At what biaxial strain in the (001) plane does In4SbAsP2 (P-4m2) have a density of 5.205 g/cm³, within 0.007 g/cm³? This is determined by calculation, using PBEsol in VASP. Runs are limited to -1.5, -0.75, 0, +0.75 and +1.5 %, and no intermediate settings are available.

At 0 % the result is 5.271 g/cm³. With the current result too high, the search moves to +0.75 %, because stretching a crystal usually lowers its density. The new value is 5.236 g/cm³. On a linear estimate the target lies at roughly +1.41 %, so the next run was at +1.5 %. It gives 5.204 g/cm³. That lies within tolerance, and no further runs are needed.